## Data on SiGe5N8 (Pm): biaxial strain in the (001) plane and the resulting minimum direct gap

This section records a search for the biaxial strain in the (001) plane that brings the minimum direct gap of SiGe5N8 (Pm) to 3.36 eV, with a tolerance of 0.03 eV. All runs use LAK in VASP 6.6.1. Before these calculations, the crystal structures were relaxed with r2SCAN. Calculations are available only at the following settings: -3, -1.5, 0, +1.5 and +3 %.

The first setting tried is +3 %, and the value there is 2.97 eV.

The search proceeds to 0 % and obtains 3.37 eV. This follows from the first run, made at the edge of the range, having returned too low a value, which left only one side to explore. This is within the tolerance, and the search ends after two runs.